What biaxial strain in the (0001) plane gives NbB2 (P6/mmm) the maximum zone-centre phonon frequency without LO shift we are after

We set out to find which biaxial strain in the (0001) plane gives NbB2 (P6/mmm) a maximum zone-centre phonon frequency without LO shift of 721.43 cm⁻¹, within 6.00 cm⁻¹, by calculating with PBEsol in VASP. The calculations can only be run at a fixed set of settings, however: -1.2, 0, +1.2 and +2.4 %.

A first calculation at 0 % comes out at 808.50 cm⁻¹. The result lies above the target. To learn which way to move, we need a second point, so the next run is at −1.2 %. It comes out at 843.83 cm⁻¹. On a straight line through the last two points, the target falls at about +3.0 %. The closest setting we can use is +2.4 %, and it yields 719.46 cm⁻¹. That is within the tolerance, so the search stops here.